### Tuning the band gap of ZrSi2GeO8 (P2/m) by biaxial strain in the (100) plane

Using PBE in Quantum ESPRESSO 7.5, we looked for the biaxial strain in the (100) plane at which the band gap of ZrSi2GeO8 (P2/m) comes to 1.552 eV, allowing a deviation of 0.009 eV. Calculations are available only at -2, -1, 0, +1 and +2 %, so the answer is limited to these settings.

At 0 %, the starting point, the result is 1.476 eV. Since the value is too low and one run cannot tell which way to go, we checked +1 % as well and found 1.524 eV. From a straight line through the two latest points, the target should lie at about +1.6 %. The closest setting, +2 %, gives 1.569 eV. The search ends without a match. The settings +1 % and +2 % are neighbours, and the target of 1.552 eV falls between their results, yet both miss the tolerance. The closest result, 1.569 eV, comes from +2 %. Interpolating linearly between the two suggests about +1.6 %.